The target is a density of 15.1 g/cm³ for ZnAu (CsCl type), with a tolerance of 0.1 g/cm³. The setting varied is pressure, and each point is calculated with PBEsol in VASP. Calculations are available only at 0, 5, 10 and 15 GPa.

The search begins at 0 GPa, with a result of 14.2 g/cm³. The current value is too low. It is known that pressure raises the density. Accordingly, 5 GPa comes next and yields 14.7 g/cm³. A straight line through the last two results puts the target near 9.0 GPa. We run the nearest available setting, 10 GPa, and get 15.1 g/cm³. The tolerance is met, and the search concludes.

Table of all runs in chronological order:

| pressure (GPa) | density (g/cm³) |
|---|---|
| 0 | 14.2 |
| 5 | 14.7 |
| 10 | 15.1 |